Target density of states near the Fermi level among crystals of space group Fmm2

Target: a density of states near the Fermi level of 0.70 states/eV per atom within 0.02 states/eV per atom, among 10 crystals of space group Fmm2. Each candidate is calculated in turn with PBE in VASP.

The volume per atom of each candidate is known from earlier calculations:

| candidate | volume per atom (Å³) |
|---|---|
| FePt3B2 | 11.827 |
| FePd3B2 | 11.398 |
| W3GeSn5 | 19.253 |
| Nb2W2C3N | 10.915 |
| Al3InCu2 | 16.301 |
| Fe2NiPdB2 | 9.818 |
| TaWMo | 16.638 |
| Fe3CoB2 | 8.886 |
| VWMoSi6 | 13.398 |
| FeNi3B2 | 8.865 |

Earlier results for crystals of space group Fmm2 show that a larger volume per atom mostly goes with a lower density of states near the Fermi level. This guides the choice among the candidates.

The search starts with VWMoSi6, whose density of states near the Fermi level comes out as 0.33 states/eV per atom.

To bring the value up, Fe3CoB2 with a smaller volume per atom (8.886 Å³) is calculated next: 0.74 states/eV per atom.

This is too high, so a crystal with a larger volume per atom comes next: Fe2NiPdB2, with 9.818 Å³. It gives 0.70 states/eV per atom.

The result is within the tolerance, and this crystal is the one sought.